We want the share of As replaced by Sb at which GaB5As6 (Cm) has a lattice parameter a of 13.79 Å. A tolerance of 0.08 Å is allowed. The runs use MACE-MPA-0 in MACE. Only 0, 33.3, 50, 83.3 and 100 % can be used as settings.

The first run is at 100 %. It gives 14.44 Å.

The first run used the setting at one end of the range, and its value came out too high. Only settings on one side remain, so 50 % is next. It gives 13.95 Å.

Draw a straight line through the last two points. It hits the target near 34 %. The next run is at 33.3 % and gives 13.56 Å.

We stop here with no setting found. The results for 33.3 % and 50 % lie on either side of 13.79 Å, and no setting lies between them. Both miss the tolerance. The closest result is 13.95 Å, from 50 %. The target would be reached at about 43 % on a straight line.